**Targeting a specified mean nearest-neighbour distance in WMo5N6 (C2/m) through control of strain along [001] under uniaxial stress**

The question addressed is which strain along [001] under uniaxial stress brings the mean nearest-neighbour distance of WMo5N6 (C2/m) to 2.1732 Å, within 0.0009 Å. Answers are obtained from PET-MAD-S 1.6 calculations carried out in UPET 0.3.1. Calculations are available only at the following settings: 0, +1, +2 and +3 %.

The initial setting is +2 %. This gives 2.1790 Å.

The result up to this point is too high. Given that stretching a crystal usually moves its atoms apart, the setting 0 % is examined next. It gives 2.1684 Å.

According to a linear estimate based on the last two runs, the target should be met at about +0.9 %. At +1 %, the nearest setting that can be used, the result is 2.1733 Å.

With this result inside the tolerance, the search is complete after three runs.